One at a time, 14 point defects in crystals that contain molybdenum are calculated with rev-vdW-DF2 in VASP 6.6.1 until one shows a change in volume per atom of 1.7 %, within 0.1 %. For each candidate, earlier calculations give the distance to the site's neighbours shown in the table.

| candidate | crystal structure | defect | mean distance to neighbours (Å) |
|---|---|---|---|
| Mo4Se5S3 | P3m1 | 6.67% P | 2.43 |
| W2Mo2Te5Se3 | P3m1 | Sb-doped, cell of 36 atoms | 2.79 |
| W3MoSe4S4 | Pmm2 | Sb-doped, cell of 24 atoms | 2.79 |
| MoSeS | P-3m1 | Te-doped, cell of 36 atoms | 2.70 |
| WMoTe2S2 | P-6m2 | P-doped, cell of 24 atoms | 2.44 |
| Mo4Te7Se | P3m1 | 4.76% Sb | 2.74 |
| TaMoTe4 | P-6m2 | Sc-doped, cell of 24 atoms | 2.84 |
| W2Mo2Te3Se5 | P3m1 | S-doped, cell of 36 atoms | 2.44 |
| NbW2MoSe8 | P-6m2 | 25% Bi | 2.97 |
| W2Mo2Te3S5 | P3m1 | As-doped, cell of 36 atoms | 2.59 |
| MoO3 | P2_1/m | 8.33% N | 1.81 |
| WMoTeS3 | P3m1 | Se-doped, cell of 24 atoms | 2.55 |
| NbMoSe2S2 | P-6m2 | W-doped, cell of 24 atoms | 2.54 |
| WMoSe2S2 | P3m1 | 25% Sb | 2.89 |

Since earlier results for point defects in crystals that contain molybdenum show a larger distance to the site's neighbours mostly going with a larger change in volume per atom, the candidates are chosen accordingly.

First comes Se-doped WMoTeS3, with a change in volume per atom of 1.1 %. That is too low, so a crystal with a larger distance to the site's neighbours comes next: Te-doped MoSeS, whose distance to the site's neighbours is 2.70 Å. It gives 1.1 %. Since the result is too low, the next candidate has a larger distance to the site's neighbours. This is Sc-doped TaMoTe4, at 2.84 Å, and it gives 1.5 %. Linear estimation from the last two results suggests a distance to the site's neighbours of about 2.91 Å. Nearest among those left is WMoSe2S2 with 25% Sb, with 2.89 Å, which gives 1.7 %. The crystal thus meets the target within the tolerance, and the search ended.